**Finding a crystal with a given change in volume per atom among tin-doped crystals that contain oxygen**

We searched 10 tin-doped crystals that contain oxygen for one with a change in volume per atom of 3.0 %, within 0.2 %, computing the change in volume per atom of each candidate in turn with PET-MAD-S 1.6 in UPET 0.3.1. Earlier calculations provide the distance to the site's neighbours for the candidates, as summarised in the table.

| candidate | crystal structure | defect | mean distance to neighbours (Å) |
|---|---|---|---|
| InAgO2 | P6_3/mmc | Sn-doped, cell of 32 atoms | 2.096 |
| In2O3 | R-3c | Sn-doped, cell of 40 atoms | 2.103 |
| Ag3AsO4 | P-43n | Sn-doped, cell of 32 atoms | 1.965 |
| ZnAlInO4 | R3m | Sn-doped, cell of 28 atoms | 2.018 |
| Bi2TeO2 | I4/mmm | Sn-doped, cell of 25 atoms | 2.285 |
| RuBiO3 | R3c | Sn-doped, cell of 30 atoms | 2.201 |
| In2Ag3BiO6 | C2/m | Sn-doped, cell of 36 atoms | 2.096 |
| ZnAl2O4 | spinel | Sn-doped, cell of 28 atoms | 2.065 |
| ScAlIn2O6 | R3 | Sn-doped, cell of 40 atoms | 2.066 |
| IrO2 | P4_2/mnm | Sn-doped, cell of 24 atoms | 2.039 |

Among tin-doped crystals that contain oxygen, a larger distance to the site's neighbours has mostly gone with a smaller change in volume per atom in earlier results, and this guides which candidate to try.

1. The first candidate is Sn-doped RuBiO3, whose change in volume per atom comes out as -1.3 %.
2. As this falls short of the target, we moved to Sn-doped ZnAlInO4, a crystal with a smaller distance to the site's neighbours (2.018 Å), which gives 3.6 %.
3. Joining the last two results by a straight line suggests a distance to the site's neighbours of roughly 2.040 Å. The closest remaining candidate is Sn-doped IrO2, at 2.039 Å, which yields 1.7 %.

Taken together, the results so far and the rule guiding the search place the wanted crystal at a distance to the site's neighbours between 2.018 Å and 2.039 Å, but none of the remaining untried candidates falls in that range. The closest result was that of Sn-doped ZnAlInO4, at 3.6 %, so the search ends here after three runs without a match.